I tried to determine the thickness of a film with (001) faces at which LiGaO2 (I4_1/amd) reaches an electron affinity of 4.48 eV, allowing a deviation of 0.03 eV. All runs were done with LDA in VASP. For the geometry of each crystal I used structures relaxed earlier with PBEsol. The settings available to me were 4.3, 6.4, 8.5 and 10.7 Å, and no others.

I started at 6.4 Å and got 4.71 eV. Since the result was too high and a single run did not show the direction, I ran a second calculation at 4.3 Å, which gave 5.24 eV. Since the value moved away from the target, I turned around and tried 10.7 Å, which gave 4.40 eV. Between 6.4 Å and 10.7 Å the result passes the target, so I ran 8.5 Å next. This gave 4.48 eV. That is close enough to the target of 4.48 eV, and the search ended after four runs.